# Data on Nb2CN (Imm2): mean nearest-neighbour distance versus thickness of a film with (100) faces

Calculations with PET-OMat-S in UPET were used to determine at which thickness of a film with (100) faces the mean nearest-neighbour distance of Nb2CN (Imm2) comes to 2.144 Å, within 0.003 Å. Runs are available at 4.5, 6, 7.5 and 9 Å and at no other settings, which means the setting in question can only be one of these.

The search begins at 6 Å, where the result is 2.111 Å. As the result is too low and the direction of change is not yet known, the next run is placed at 4.5 Å, which yields 2.105 Å. Since the result moved away from the target, the search turns to the other side, at 7.5 Å, where the value is 2.143 Å. Since the value is within the tolerance, the search ends at this run, having used three runs in total.